This entry records a search among 8 single layers for one with an ionisation energy of 8.6 eV, to within 0.1 eV. Candidates are calculated one after another using HSE06@PBE in GPAW 26.7.0. Prior to these calculations, all structures had been relaxed using r2SCAN.

Earlier calculations provide the band gap for every candidate, as given in the following table.

| candidate | band gap (eV) |
|---|---|
| PdSe2 | 2.1 |
| CdCl2 | 5.3 |
| HgCl2 | 3.8 |
| InSe | 2.2 |
| HgBr2 | 3.3 |
| HgI2 | 2.8 |
| PbI2 | 3.2 |
| SiAs | 2.4 |

For single layers, previous results indicate that the ionisation energy is mostly higher when the band gap is larger. This is used to order the candidates.

The first calculation, for PdSe2, yielded 6.0 eV. Too low. Following the rule of thumb, HgCl2 was chosen next for its larger band gap of 3.8 eV, and it gave 8.6 eV. This identifies the crystal in question, and no further candidates were examined.